**Data for crystals that contain germanium: locating a given minimum direct gap**

Calculations with MS2 in VASP 6.6.1 are used to find, among 9 crystals that contain germanium, one whose minimum direct gap is 1.0 eV within 0.1 eV. Candidates are taken one at a time. Values of the mean nearest-neighbour distance for all candidates, obtained in earlier calculations, are collected in the table below.

| candidate | structure | mean nearest-neighbour distance (Å) |
|---|---|---|
| Li2MoGeO6 | R-3 | 1.911 |
| HfSi2GeO8 | I-4m2 | 1.693 |
| Si3Ge5Sn2 | I-4m2 | 2.467 |
| Si7GeSn2 | Imm2 | 2.425 |
| SiGe | R-3m | 2.394 |
| SiGe7 | Cmm2 | 2.422 |
| GeSnO4 | I-4m2 | 1.932 |
| SiGeO4 | Cmmm | 1.806 |
| SiGe | wurtzite | 2.401 |

In earlier results for crystals that contain germanium, a smaller minimum direct gap was mostly found where the mean nearest-neighbour distance was larger. This relation, limited to crystals that contain germanium, is used to select candidates.

For SiGeO4, the first candidate, the minimum direct gap comes out at 3.4 eV. The value is too high. A crystal with a larger mean nearest-neighbour distance is taken next, Si3Ge5Sn2 (2.467 Å), and gives 0.4 eV. A linear estimate based on the last two results puts the required mean nearest-neighbour distance at about 2.335 Å. The nearest candidate left is SiGe (R-3m), with 2.394 Å, and the calculation gives 0.9 eV. The crystal sought has therefore been found, after three runs.